At which biaxial strain in the (0001) plane does ZnS (P6_3mc) have a volume per atom of 19.779 Å³, to within 0.060 Å³? We address this with PBE calculations in VASP 6.6.1. Calculations could be carried out at -1.5, 0, +1.5 and +3 % and at no other settings.

The starting point is 0 %. It gives 20.194 Å³. The result so far is too high. It is known that stretching a crystal usually gives it more volume. The next run therefore uses -1.5 %. It gives 19.765 Å³. The tolerance is met, and the search stops after two runs.